## Search for a target minimum direct gap among crystals of space group P3m1

Out of 15 crystals of space group P3m1, I wanted one whose minimum direct gap came to 3.95 eV within 0.10 eV. I ran WC calculations in SIESTA, one candidate after another. The crystal structures had been relaxed with PBEsol before these calculations. Each candidate's mean atomic mass was known in advance and is given here.

```
candidate   mean atomic mass (u)
LaLuO3                      72.4
AlGa7As8                    69.7
GaAlAs2                     61.6
ScAlN2                      25.0
Sc2InN3                     41.1
LaYGa2O6                    46.3
GeSn2Te2Se                 107.4
Al2SbP                      51.7
Ga3AlN4                     36.5
Y3AlN4                      43.7
Sc2GaN3                     33.6
AlGa2In3N6                  49.6
TiSiC2                      25.0
Mg4SiGeO8                   23.3
AlIn2N3                     49.8
```

I relied on a trend seen in earlier results for crystals of space group P3m1: a higher mean atomic mass mostly came with a smaller minimum direct gap.

1. The search began with AlGa2In3N6, for which I got 0.37 eV.
2. That was too low, so I took a crystal with a lower mean atomic mass next: Mg4SiGeO8, with a mean atomic mass of 23.3 u. It gave 3.90 eV.

That matched the target of 3.95 eV within the tolerance, which made this crystal the answer.